**Dependence of the lattice parameter a of SiS2 (CdI2 type) on share of S replaced by Se**

Calculations with rVV10 in the unnamed plane-wave code are used to find the share of S replaced by Se at which SiS2 (CdI2 type) has a lattice parameter a of 3.327 Å, within 0.001 Å. Runs are restricted to 0, 2.08, 3.12 and 5.56 %.

A value of 3.338 Å results from the initial run at 5.56 %. 2.08 % was chosen next and gave 3.331 Å. It was selected because the first run, made at an extreme setting, gave a value that was too high, which leaves only the settings on one side. A straight line through the last two runs reaches the target at about 0.1 %. The nearest available setting, 0 %, gives 3.326 Å. The target of 3.327 Å is met at 0 %, with 3.326 Å, after three runs.